The question was which of 12 crystals that contain tungsten has a mean nearest-neighbour distance of 2.613 Å, to within 0.020 Å. I calculated the mean nearest-neighbour distance for one candidate at a time with rev-vdW-DF2 in VASP. We already have the mean atomic mass for all of them, as listed here.

```
candidate   structure  mean atomic mass (u)
TaWTeSe3         P3m1                121.55
VWSeS3           P3m1                 68.32
Re2W2Te5S3         Pm                122.86
Au2WS4          P-42m                100.86
HfWO5          Pmc2_1                 63.19
RuWP2I2         P-6m2                100.11
W4Se7S             Cm                110.02
VW3Se8           Imm2                102.85
W2Mo2Te7Se       P3m1                127.65
Ta4WN4Cl4        P3m1                 85.04
WMoTeS3            Pm                 83.93
TaWSe2S2         P3m1                 97.81
```

Earlier results for crystals that contain tungsten show that those with a higher mean atomic mass mostly have a larger mean nearest-neighbour distance, and I used that to guide the choice. First up was HfWO5, at 1.859 Å. The value falls short, which calls for a higher mean atomic mass. W2Mo2Te7Se, with 127.65 u, gave 2.704 Å. Fitting a straight line to the last two results gives a mean atomic mass of 120.71 u or so for the target. Among the rest, TaWTeSe3 is closest at 121.55 u, and its value came to 2.610 Å. So this is the crystal in question, and the search ended after three runs.